A set minimum direct gap sought among crystals of three elements

Aim of this series: pick out, from 11 crystals of three elements, a crystal with a minimum direct gap of 4.034 eV within 0.200 eV, calculating one candidate at a time with r2SCAN in the unnamed code.

The table below records the formation energy of the candidates, taken from earlier calculations.

\begin{tabular}{lrr}
\hline
candidate & structure & formation energy (eV/atom) \\
\hline
In6BSb7 & R3 & -0.103 \\
YPO4 & I4\_1/amd & -3.308 \\
ScIn3C3 & P6\_3/mmc & 0.389 \\
MgSO4 & Cmcm & -2.102 \\
TiSiO4 & F-43m & -3.092 \\
MgZnS2 & R3m & -1.317 \\
SrSiO3 & cubic perovskite & -2.994 \\
Sc2GeTe4 & I-4m2 & -0.943 \\
GaIn5P6 & P3m1 & -0.371 \\
ScGa3C3 & P6\_3/mmc & -0.059 \\
Si4GeC5 & P3m1 & -0.209 \\
\hline
\end{tabular}

The next candidate was chosen using earlier results for crystals of three elements, in which a higher formation energy mostly came with a smaller minimum direct gap. The first crystal calculated was MgSO4, with a result of 6.634 eV. Since the value was too high, the next candidate needed a higher formation energy. GaIn5P6, at -0.371 eV/atom, was run and gave 0.837 eV. Linear estimate from the last two results: target at a formation energy of about -1.326 eV/atom. Closest remaining candidate was MgZnS2 (-1.317 eV/atom). Result: 3.012 eV. Stopped the search after three runs. The results and the search rule placed the formation energy of the wanted crystal between -2.102 eV/atom and -1.317 eV/atom. No remaining candidate had a formation energy in that range. The closest was MgZnS2, with 3.012 eV.